We search 12 crystals of space group P2/c for one with a formation energy of -1.3614 eV/atom to within 0.1000 eV/atom, running r2SCAN calculations in VASP one candidate at a time. Earlier calculations give the mean nearest-neighbour distance of each candidate, listed below.

| candidate | mean nearest-neighbour distance (Å) |
|---|---|
| ReMoB2 | 2.0740 |
| LuNbO4 | 1.9614 |
| InAgW2O8 | 1.9094 |
| ZnWO4 | 1.8781 |
| Sc3AlN4 | 2.1634 |
| VGaO4 | 1.8146 |
| LaNbO4 | 1.9947 |
| Hf2SiGeO8 | 1.7511 |
| WGeO4 | 1.8601 |
| NaAuTe4 | 2.7565 |
| SrCaSi4 | 2.5862 |
| ZrHfSi4 | 2.6324 |

Among crystals of space group P2/c, a larger mean nearest-neighbour distance has mostly gone with a higher formation energy in earlier results, which helps us decide what to try. For LuNbO4, the first candidate, we obtain -3.4740 eV/atom. We need to go up, so we try a larger mean nearest-neighbour distance: SrCaSi4 at 2.5862 Å, which gives -0.3967 eV/atom. That is too high, so the next candidate should have a smaller mean nearest-neighbour distance: Sc3AlN4, with 2.1634 Å. It gives -1.9432 eV/atom. After three runs, the search ends without a match. Judging by the results so far and the rule that guided the search, the crystal we want should have a mean nearest-neighbour distance between 2.1634 Å and 2.5862 Å, but none of the untried candidates falls in that range. The closest result came from Sc3AlN4, at -1.9432 eV/atom.